We search among 11 crystals that contain rubidium for one with a band gap of 1.8 eV within 0.2 eV, computing one candidate after the other with WC in FLEUR MaX-R8.1. We take the crystal structures from an earlier relaxation with r2SCAN. Each candidate comes with a known mean atomic mass, listed below.

```
candidate	mean atomic mass (u)
RbMgF3 (cubic perovskite)	33.35
RbAsF6 (R-3)	34.30
RbCaF3 (cubic perovskite)	36.51
Rb2GeF6 (Fm-3m)	39.73
RbNiCl3 (P6_3/mmc)	50.10
Rb3TeF (Pm-3m)	80.60
RbAuSe (Cmcm)	120.47
RbBi2 (cubic Laves)	167.81
Rb2SeCl6 (Fm-3m)	51.40
Rb2Se (antifluorite)	83.30
Rb2Cu2TeSe (P4mm)	84.10
```

We let earlier results guide the choice: for crystals that contain rubidium, the band gap is mostly smaller where the mean atomic mass is higher. We start with Rb2Cu2TeSe, which gives 0.3 eV. Too low, so we turn to a lower mean atomic mass and pick Rb2SeCl6 (51.40 u). The result is 2.5 eV. The result exceeds the target. Next comes Rb3TeF, whose mean atomic mass is higher at 80.60 u, and it yields 2.1 eV. Since the value is too high, we choose Rb2Se, with a higher mean atomic mass of 83.30 u, and obtain 1.8 eV. With this the target 1.8 eV is reached, and this crystal is our answer. The search uses four runs.